# Finding the strain along [0001] under uniaxial stress that gives TaNbCN (P3m1) a target mean nearest-neighbour distance

Calculations with PBEsol in GPAW are used to find out at which strain along [0001] under uniaxial stress the mean nearest-neighbour distance of TaNbCN (P3m1) equals 2.2262 Å, to within 0.0020 Å. The set of settings for which runs can be carried out is fixed to -2.4, -1.2, 0, +1.2 and +2.4 %.

At -1.2 %, the first calculation gives 2.2198 Å. The current result is too low. Since stretching a crystal usually moves its atoms apart, the next setting is chosen on the side that corrects this, which is +1.2 %. It gives 2.2355 Å. A linear estimate from the last two results places the target near -0.2 %. The next run is therefore at 0 %, the closest setting available, and it gives 2.2274 Å. That is close enough to the target of 2.2262 Å, and the search stops after three runs.